Here we search 13 films that contain aluminium for an ionisation energy of 6.9 eV, allowing 0.1 eV. The calculations use PBEsol in Quantum ESPRESSO 7.5 and treat one candidate at a time. From earlier calculations, the band gap of each candidate is already known. The values are listed below.

| candidate | crystal structure | film | band gap (eV) |
|---|---|---|---|
| AlGa2InP4(010) | Cm | 5.9 Å | 1.1 |
| AlGaIn2N4(11-20) | R3m | 6.7 Å | 0.9 |
| AlGaAsN(11-20) | P3m1 | 3.5 Å | 2.2 |
| Al2GaP2N(010) | – | 12 Å, N at the surface | 0.7 |
| AlGa2AsP2(11-20) | P3m1 | 3.9 Å | 1.8 |
| Al2GaAs2P(100) | Imm2 | 5.9 Å | 0.2 |
| Al2PN(11-20) | R3m | 3.5 Å | 2.6 |
| AlIn4Sb3As2(010) | Cm | 6.7 Å | 0.2 |
| ScAlN2(010) | C2/m | 4.5 Å | 0.4 |
| Li3Al2GaO6(010) | C2/m | 8.5 Å | 3.4 |
| TaAlO4(001) | C2/m | 18.5 Å | 3.8 |
| Al3GaInP5(11-20) | R3m | 7.8 Å | 1.3 |
| Al2Ga4SbAsP4(11-20) | – | 8 Å, As at the surface | 0.9 |

Earlier results for films that contain aluminium show that those with a larger band gap mostly have a higher ionisation energy. We use this to guide the choice of candidates.

For AlIn4Sb3As2(010), the first crystal we calculate, the ionisation energy is 4.8 eV.

This is too low, so we turn to a crystal with a larger band gap: Li3Al2GaO6(010), whose band gap is 3.4 eV. It gives 6.1 eV.

Since the value is too low, the next candidate should have a larger band gap. We take TaAlO4(001), with 3.8 eV, which gives 6.9 eV.

This crystal is the one we were looking for, so the search ends here.